The formation energy of Ga2InP3 (Cm) is to reach −0.312 eV/atom, within 0.001 eV/atom, by a suitable choice of share of P replaced by As. Calculations with LDA in SIESTA 5.4.2 find it. We may compute the crystal at 0, 16.7, 50, 83.3 and 100 % and at no other setting.

Run 1, at 83.3 %, gives −0.288 eV/atom. This is too high, and one run cannot show which way to go, so a second run is made at 16.7 %. It gives −0.304 eV/atom.

Right direction, but not far enough. Going on to 0 % gives −0.312 eV/atom. This is within the tolerance, and the search stops here, after three runs.